Screening films with (010) faces for a target band gap

In this section, 16 films with (010) faces were searched for one with a band gap of 0.402 eV to within 0.100 eV. The runs were made one after another with PBE in the unnamed code. For each candidate, the mean nearest-neighbour distance was available from previous calculations, as the table shows.

```
candidate        crystal structure    film  mean nearest-neighbour distance (Å)
Si5GeC2(010)                    Cm   3.5 Å                                 1.90
Cu3AuSn4(010)                 C2/m   8.5 Å                                 2.63
PdBi2(010)                    C2/m   6.5 Å                                 2.83
In4As2PN(010)                   Cm   6.2 Å                                 2.38
Al2GaAs2P(010)                  Cm   6.0 Å                                 2.40
Na3ScCl6(010)               P2_1/c  10.8 Å                                 2.55
SiO2(010)                   Pna2_1  14.2 Å                                 1.61
GaIn3N4(010)                    Cm   7.0 Å                                 2.02
NiGe(010)                     Pnma   5.2 Å                                 2.33
TiAl4W(010)                   Amm2   3.9 Å                                 2.67
TiMo(010)                     Cmmm   7.0 Å                                 2.68
MgCd3O4(010)                    Cm   5.3 Å                                 2.05
YScAlInN4(010)                  Cm   5.3 Å                                 1.98
ScAl3Ga2N6(010)               C2/m   8.9 Å                                 1.98
Ga2InAs3(010)                 Imm2   6.2 Å                                 2.51
ZrTiN2O(010)                    Cc   5.4 Å                                 1.95
```

Earlier results for films with (010) faces had shown that those with a larger mean nearest-neighbour distance mostly had a smaller band gap, and this guided the choice.

The first crystal calculated was Cu3AuSn4(010). Its band gap came out at 0.000 eV.

The result fell short of the target, and a candidate with a smaller mean nearest-neighbour distance was chosen, Ga2InAs3(010) at 2.51 Å. This gave 0.239 eV.

A linear estimate from the last two results placed the target near a mean nearest-neighbour distance of 2.43 Å. The closest remaining candidate was Al2GaAs2P(010), with 2.40 Å, which gave 0.408 eV.

It was thus the crystal that had been looked for, with a result matching the target of 0.402 eV.